Take 10 crystals of space group Im-3m. We look for a maximum zone-centre phonon frequency without LO shift of 316.34 cm⁻¹, with a tolerance of 6.00 cm⁻¹. We calculate one crystal after another with PET-OMat-S in UPET. First, the known values. Earlier calculations give each candidate's volume per atom, as listed here.

```
candidate   volume per atom (Å³)
Au7Mo                      17.96
Ga4FeIr3                   13.77
MnGa4Ir3                   13.89
TiNi4Ge3                   12.95
Mn3Fe5                     11.18
Co3NiPt4                   13.52
La3YAl4O12                 10.85
NiAu4                      19.45
AgSe3                      21.47
Ti4Pd7Ge6                  16.00
```

We can lean on earlier results for crystals of space group Im-3m. In those, the maximum zone-centre phonon frequency without LO shift is mostly lower where the volume per atom is larger. So we pick candidates with that in mind. The search begins with Au7Mo. Its maximum zone-centre phonon frequency without LO shift is 154.80 cm⁻¹. Too low. We move to MnGa4Ir3, whose volume per atom is smaller at 13.89 Å³. That gives 238.12 cm⁻¹. We fell short. So we pick TiNi4Ge3, which has a smaller volume per atom of 12.95 Å³. The result is 242.36 cm⁻¹. That is too low. So we want a crystal whose volume per atom is smaller. We take Mn3Fe5, with a volume per atom of 11.18 Å³. It gives 316.39 cm⁻¹. This is close enough to 316.34 cm⁻¹. So this crystal is the one we wanted.